Selecting from crystals that contain silicon by band gap

Which of 14 crystals that contain silicon has a band gap of 2.6 eV, within 0.2 eV? We calculate the band gap with LDA in ABINIT, one candidate at a time.

Previous calculations provide the mean nearest-neighbour distance of all candidates, and the following table summarizes them.

```
candidate,mean nearest-neighbour distance (Å)
HfSi2SnO8 (Cmmm),1.8224
CaMgSi2O6 (C2/c),1.7144
SiC7 (P-43m),1.6153
TaAlSiGeO8 (I-4m2),1.7146
Si2GeSnO8 (Cmmm),1.8051
ScSi (Cmcm),2.5590
SiC (Imm2),1.7291
SiGe (Imm2),2.3584
Si7Ge (P-4m2),2.3418
VRuSi (half-Heusler),2.4323
Si7Sn (P-4m2),2.3725
Si2SnPbO8 (Cmmm),1.8283
TiSi2 (fluorite),2.5241
Ba2AlGaSi2H2 (Cm),2.1134
```

The choice of the next candidate follows a trend seen in earlier results for crystals that contain silicon: a larger mean nearest-neighbour distance mostly comes with a smaller band gap.

1. We begin with Si2SnPbO8, which gives 1.2 eV.
2. The value lies below the target. We therefore choose SiC7, with a smaller mean nearest-neighbour distance of 1.6153 Å, and obtain 2.7 eV.

Here the result agrees with the target of 2.6 eV, which identifies this crystal as the one sought.